The task here is to find the number of layers at which the electron affinity of HfSe2 (CdI2 type) comes to 4.395 eV, within 0.008 eV. We answer it by calculation with PBE0@PBE in GPAW. The structures used here are not relaxed with the present method but had been relaxed earlier with PBE+D3(BJ). Only a discrete set of settings can be examined here, namely 1, 2, 3 and 4 layers.

The first run, at 4 layers, gives 4.464 eV. The first run used a setting at one end of the available range, and its value came out too high. Only the settings on one side of it therefore remain, and the next is 3 layers, which gives 4.441 eV. The step was in the right direction but too short. A run further on, at 1 layer, gives 4.313 eV. The results at 1 layer and 3 layers now bracket the target. A run at 2 layers, between them, gives 4.397 eV. The target of 4.395 eV is thus met within the tolerance, and the search ends.